Task for PdPtS4 (single layer): tune the biaxial strain in its plane until the effective electron mass hits 0.388 mₑ, within 0.006 mₑ. All runs use PBEsol in GPAW 26.7.0. The only settings we can calculate are -3, 0, +1.5 and +3 %.

Starting point 0 %. Result: 0.409 mₑ.

The result lies above the target. To find out which way to go, we run at +3 % and get 0.366 mₑ.

We fit a straight line to the last two runs, which hits the target near +1.5 %. The run at +1.5 %, closest to that, gives 0.390 mₑ.

That lies close enough to 0.388 mₑ, and the search ends after three runs.

Here are the runs from this entry, in the order they ran.

```
strain (%)  electron mass (mₑ)
0                        0.409
3                        0.366
1.5                      0.390
```